The task for ZrGeO4 (Cmmm) is to find the strain along [010] under uniaxial stress that brings its density to 5.577 g/cm³, within 0.010 g/cm³, using WC calculations in SIESTA. Of all possible settings, only -1, 0, +1 and +2 % can be used in a run.

The search starts at 0 %, which gives 5.609 g/cm³.
Current result is too high, and stretching a crystal usually lowers its density. That points to +1 %, which comes out at 5.559 g/cm³.
Outcome: nothing within tolerance. Results for the neighbouring settings 0 % and +1 % lie on either side of 5.577 g/cm³. +1 % comes closest with 5.559 g/cm³, and a straight line between the two reaches the target at about +0.6 %.